Finding a target volume per atom among crystals that contain niobium

Question: which of 15 crystals that contain niobium has a volume per atom of 15.174 Å³, within 0.300 Å³? Volume per atom was calculated one candidate at a time with SevenNet-l3i5 in SevenNet. The mean atomic mass of each candidate is already known:

```
candidate         structure  mean atomic mass (u)
Nb2O5                  P2/m                 37.97
Li4TaNb3Ge4O20           Pm                 34.31
Ta3NbAl4             I4/mmm                 92.96
Ta2NbWP4               P3m1                 95.32
ScNbSi4                Amm2                 41.70
NbMo                   Cmmm                 94.43
HfNbAlC               P-3m1                 77.60
TaNb2In                P2/c                120.40
Nb4BPS2               P-3m1                 59.69
Ba2TiNbO6            P4/mmm                 51.14
Nb3Ir                 Pm-3n                117.73
NbCrN2                 R-3m                 43.23
KNb2BiO6             P4/mmm                 52.99
Li2TaNbS6               R-3                 48.01
NbC             zinc blende                 52.46
```

Earlier results for crystals that contain niobium show that those with a higher mean atomic mass mostly have a larger volume per atom. That guides the choice here.

The first run, for NbC, gives 14.358 Å³.

Since the value is too low, a higher mean atomic mass is needed. Nb4BPS2, with 59.69 u, gives 15.290 Å³.

That is close enough to 15.174 Å³ to be within the tolerance, so this crystal is the one sought.